Here's a search through 13 crystals that contain gallium for a band gap of 4.811 eV (tolerance 0.100 eV). Each band gap is a PBEsol calculation in GPAW, done one candidate at a time. The crystal structures were relaxed beforehand with a different method, LDA.

These are the candidates, along with their mean atomic mass, which is already known:

| candidate | structure | mean atomic mass (u) |
|---|---|---|
| LaGa3Pd | I-4m2 | 91 |
| AlGaInAs3 | Cm | 73 |
| Y2ScAlGaIn3N8 | Cm | 48 |
| Al2GaInSe6 | R3 | 71 |
| GaSb | zinc blende | 96 |
| Ga3CoAu | P3m1 | 93 |
| ScGaN2 | R-3m | 36 |
| Lu2ScGaO6 | P-6m2 | 56 |
| GaAlN2 | R3m | 31 |
| GaPO4 | P3_121 | 27 |
| Al3Ga3As5P | P3m1 | 58 |
| Al2GaInN4 | P-42m | 37 |
| AlGa2InSb4 | Ima2 | 96 |

Looking at earlier results for crystals that contain gallium, those with a higher mean atomic mass tend to have a smaller band gap. I used that to pick candidates.

The first calculation is for Ga3CoAu. It gives 0.000 eV. Too low. Moving to a lower mean atomic mass, the next candidate is GaPO4 (27 u), which gives 4.837 eV. This crystal fits 4.811 eV, which means the search is over after two runs.